You wanted to know at which share of Si replaced by Sn SiGe3 (Cm) has a lattice parameter b of 4.080 Å, to within 0.010 Å. I ran r2SCAN in VASP at several settings to find out. Only 0, 33.3, 66.7 and 100 % are available as settings for these runs.

I started at 0 %, which gave 3.952 Å. After the first result came back too low at an end of the range, the search could only go one way. 33.3 % was next in line and returned 4.016 Å. From a linear estimate through the last two runs, the target should be at about 67 %. At 66.7 %, the nearest available setting, the result was 4.084 Å. With that, the target of 4.080 Å is met within the tolerance, and the search is done.